My goal was a strain normal to the plane of 2.0 % for Ba2TiSnO6 (P4/mmm), within 0.2 %, by adjusting the biaxial strain in the (110) plane. I did the calculations in LAMMPS at the rigid-ion Morse level. I can't choose the setting freely. The runs can be done at -2, -1, +1 and +2 % and at no other values.

The first calculation was at -1 %. It came out at 1.0 %. The last result was too low, and since a crystal that is stretched in a plane usually gets thinner across it, -2 % was the sensible next setting. That run gave 2.0 %. That falls within the tolerance, so I did not need further runs. It took two runs in all.